Searching crystals of space group I-4m2 for a given band gap

Which of 15 crystals of space group I-4m2 has a band gap of 1.49 eV, within 0.10 eV? To answer this, the candidates are calculated one at a time with PBE in ABINIT.

Below, the volume per atom of each candidate is given. All values stem from earlier calculations.

\begin{tabular}{lr}
\hline
candidate & volume per atom (Å³) \\
\hline
LuNbSi2O8 & 11.10 \\
Al3As2P & 22.58 \\
ZrTi2NbO8 & 12.22 \\
ZrTiSiSnO8 & 11.83 \\
SiGe & 17.25 \\
Hf2TiSiO8 & 11.66 \\
HfGeO4 & 12.56 \\
Sc2GeTe2Se2 & 26.46 \\
Ga5Sb4As & 28.71 \\
AlGa2As2P & 22.68 \\
Ga3SbAs2 & 25.78 \\
VAlO4 & 10.45 \\
Ga3As2N & 19.14 \\
HfVO4 & 12.58 \\
GaB2P3 & 14.45 \\
\hline
\end{tabular}

The choice is guided by earlier results. For crystals of space group I-4m2, those with a larger volume per atom mostly show a smaller band gap. The first calculation is for Hf2TiSiO8. Its band gap is 3.73 eV. This is too high. So the next candidate should have a larger volume per atom. It is AlGa2As2P, with a volume per atom of 22.68 Å³. It gives 1.07 eV. By a linear estimate, the target needs a volume per atom of about 20.94 Å³. Among the remaining crystals, Al3As2P is closest (22.58 Å³). It gives 1.49 eV. So this crystal meets the target of 1.49 eV. The search stops.